# Adjusting the share of Bi replaced by As to obtain a chosen lattice parameter c for Bi4Te3 (C2/m)

The aim is to find the share of Bi replaced by As at which the lattice parameter c of Bi4Te3 (C2/m) reaches 13.7396 Å, within 0.0600 Å. Calculations with PBEsol in VASP are used to answer this. Only the settings 0, 37.5, 62.5, 75 and 100 % were available for the runs.

We start at 62.5 %, where the calculation yields 13.4737 Å. As the result is too low and the direction of change is not yet known, we try 75 % next and obtain 13.2441 Å. A straight line through the last two runs reaches the target at about 48 %. The nearest available setting is 37.5 %, which gives 13.7546 Å. That value is close enough to the target of 13.7396 Å, and no further runs are needed.

The runs discussed above are summarized below, listed in the sequence in which they were made.

| share replaced (%) | c (Å) |
|---|---|
| 62.5 | 13.4737 |
| 75 | 13.2441 |
| 37.5 | 13.7546 |